At which pressure does the density of Ta2O5 (Cmmm) reach 7.664 g/cm³, within 0.010 g/cm³? Calculations with PET-OMAD-S in UPET 0.3.1 are used to answer this question. Within this study, a crystal can be computed at 0, 1.5, 3, 4.5 and 6 GPa only.

The first run, at 0 GPa, gives 7.609 g/cm³.

It is well established that pressure raises the density. As the current result was too low, the setting 3 GPa was the sensible next choice, and it returned 7.711 g/cm³.

A straight line through the previous two results meets the target at approximately 1.6 GPa. Running at the nearest available setting, 1.5 GPa, gives 7.661 g/cm³.

That is within the tolerance. The answer is 1.5 GPa, where the calculation gives 7.661 g/cm³.